The share of Sc replaced by Y at which Sc2O3 (Pnma) reaches a chosen volume per atom

The task was to determine the share of Sc replaced by Y that brings the volume per atom of Sc2O3 (Pnma) to 11.4 Å³ within 0.1 Å³. I used PBEsol in the unnamed plane-wave code for this. The calculations can only be carried out at 0, 25, 50, 87.5 and 100 %, so the answer is limited to these settings.

At 25 %, the first calculation gave 10.8 Å³. This value is too low. As one run does not show which way to go, I tried 0 % next, which gave 10.1 Å³. Drawing a straight line through the last two results, one arrives at about 46 %. The closest setting available is 50 %, and it gave 11.4 Å³. With this result the target is met within the tolerance, after three runs.

For completeness, the table below gives every run, in the order in which it was carried out.

| share replaced (%) | volume per atom (Å³) |
|---|---|
| 25 | 10.8 |
| 0 | 10.1 |
| 50 | 11.4 |